To find the share of Se replaced by Te at which GaAuGeSe4 (I-4) had a formation energy of -0.20 eV/atom, within 0.01 eV/atom, a series of PBE calculations was run in the unnamed code. The calculations were restricted to the settings 0, 25, 50, 75 and 100 %, and no other values were accessible.

Starting at 100 %, the first result was -0.17 eV/atom.

At the outermost setting the value was too high. This left the settings on one side only, and of these 50 % was taken next. It gave -0.24 eV/atom.

A linear estimate from the last two runs put the target at about 79 %, so the next run was made at the nearest available setting, 75 %. It gave -0.20 eV/atom.

That value was close enough to -0.20 eV/atom, and no further runs were made. In total the search took three runs.